## Search over biaxial strain in the (100) plane for the target strain normal to the plane of Ni2SiGe (P2_1/m)

The goal is the biaxial strain in the (100) plane that brings the strain normal to the plane of Ni2SiGe (P2_1/m) to 1.869 %, with a tolerance of 0.200 %. The runs use MACE-MPA-0 in MACE. The available runs cover -1.6, -0.8, +0.8 and +1.6 % and no other settings.

The first run, at +0.8 %, gives −0.823 %.

The current result is too low, and a crystal that is stretched in a plane usually gets thinner across it. The next run therefore uses −0.8 % and yields 0.871 %.

The last two runs, joined by a straight line, point to roughly −1.74 %. At −1.6 %, the nearest available setting, the result is 1.797 %.

With the result inside the tolerance around the target of 1.869 %, the search finishes after three runs.